For Ti3Co3Si2Ge (P-6), the biaxial strain in the (0001) plane is sought at which the in-plane stress equals 1.9 GPa within 0.5 GPa. The search uses PBE as implemented in VASP 6.6.1. Only the settings -2, -1, +1 and +2 % are available for these runs.

Run one is made at +2 % and gives 3.1 GPa. It is known that more stretching needs more tensile stress. With the present value too high, the search therefore moves to +1 %, which returns 1.9 GPa. That lies within tolerance of the target of 1.9 GPa, and the search stops after two runs.